Among 9 crystals of space group P3m1, one with a Fermi velocity of 5.0 ×10⁵ m/s, within 0.1 ×10⁵ m/s, is sought. Candidates are calculated one at a time with r2SCAN in VASP 6.6.1. Structures had been relaxed with rev-vdW-DF2 before these calculations. The table gives the mean atomic mass, already known, for every candidate.

```
candidate,mean atomic mass (u)
Mn2PI,66.9
CuBiS2,84.2
SiBiI,121.3
ZrPbAsN,96.8
IrSO,80.1
AuBIN,87.2
HgBiS2,118.4
MnSnN2,50.4
AuBNCl,64.3
```

Among crystals of space group P3m1, those with a higher mean atomic mass have mostly had a higher Fermi velocity in earlier results, and the choice of candidates follows this.

The first candidate is AuBNCl, with a Fermi velocity of 1.8 ×10⁵ m/s. This is too low, so a crystal with a higher mean atomic mass comes next: HgBiS2, with 118.4 u. It gives 4.4 ×10⁵ m/s. A linear estimate from the last two results places the target near a mean atomic mass of 130.9 u. The closest remaining candidate is SiBiI, at 121.3 u, giving 5.5 ×10⁵ m/s. Mean atomic mass of the wanted crystal, as inferred from the results and the search rule: between 118.4 u and 121.3 u. No untried candidate lies in this range, so the search stops here. The closest value, 5.5 ×10⁵ m/s, belongs to SiBiI.